Which strain along [1-100] under uniaxial stress gives Cs3Bi2Br9 (P-3m1) a mean nearest-neighbour distance of 3.0710 Å, within 0.0008 Å? Calculations with PBEsol in CP2K will tell us. Here the choice is fixed in advance: a run is possible at 0, +1.5, +3 and +4.5 % and at no other setting.

At +1.5 %, the first calculation comes out at 3.0661 Å. Too low, then. With a single point there's no telling which direction helps, so we try +4.5 % and get 3.0561 Å. A straight line through the last two runs hits the target at about 0.0 %. The nearest available setting is 0 %, and there we get 3.0713 Å. That is within the tolerance, so we stop.